The aim of this part of the work was to locate the share of Zr replaced by Hf for which the lattice parameter c of ZrO2 (P2_1/c) equals 5.318 Å within a tolerance of 0.005 Å. The calculations were carried out with SevenNet-0 in SevenNet. Since runs are possible only at 0, 25, 50, 75 and 100 %, the answer is restricted to these values.

The search started from 0 %, which gives a value of 5.394 Å. With the first run at the edge of the range giving too high a value, the search could continue in one direction only, and the run at 25 % then gave 5.367 Å. The straight line defined by the last two results crosses the target at approximately 70 %, so the next run was made at 75 %, the nearest available setting. It yields 5.317 Å. The result is thus within the tolerance, and the search concluded after three runs in total.